Calculations with PET-MAD-S 1.6+D3(BJ) in UPET were run on one candidate at a time to find which of 13 crystals of space group P3m1 had a maximum zone-centre phonon frequency without LO shift of 614.3 cm⁻¹, within 30.0 cm⁻¹.

Values of mean atomic mass, available in advance for all candidates, are listed here.

```
candidate    mean atomic mass (u)
Al2GaP2N                     33.3
GaAlN2                       31.2
ZnHgBiI                     150.5
Ga7InSb8                     98.6
Bi5SbTe6                    161.0
Al3Ga5Te8                    90.6
TiSn3Se4S4                   70.7
Si3SnC4                      31.4
Zn4Hg4Te5S3                 112.4
GaAl3N4                      25.8
Sn4SeS7                      64.9
Hf3Se2S4                     91.3
Zr4SeS7                      55.7
```

Among crystals of space group P3m1, a higher mean atomic mass had mostly gone with a lower maximum zone-centre phonon frequency without LO shift in earlier results, and the choice was guided by this.

The first calculation, for GaAl3N4, gave 823.6 cm⁻¹.

Since the last result exceeded the target, Sn4SeS7 was tried next, as its mean atomic mass of 64.9 u was higher. It gave 368.3 cm⁻¹.

A straight line through the last two results gave about 43.8 u for the mean atomic mass at the target. The candidate left closest to this was Al2GaP2N, at 33.3 u, and it gave 607.9 cm⁻¹.

The tolerance was met with this crystal, and the search ended.